At which strain along [110] under uniaxial stress does the transverse strain of Sn4PbS5 (I4/mmm) come to -0.166 %, within 0.020 %? This was determined from PBEsol calculations in VASP 6.6.1. Calculations can be carried out at -2, -1, +1 and +2 % only.

The first run, at -1 %, gives 0.087 %. The value so far is too high. Since a crystal that is stretched in one direction usually shrinks across it, the next run uses +2 %, which gives -0.175 %. That lies within the tolerance, and no further runs were needed. Interpolating between the runs, a value of exactly -0.166 % is estimated at about +1.90 %.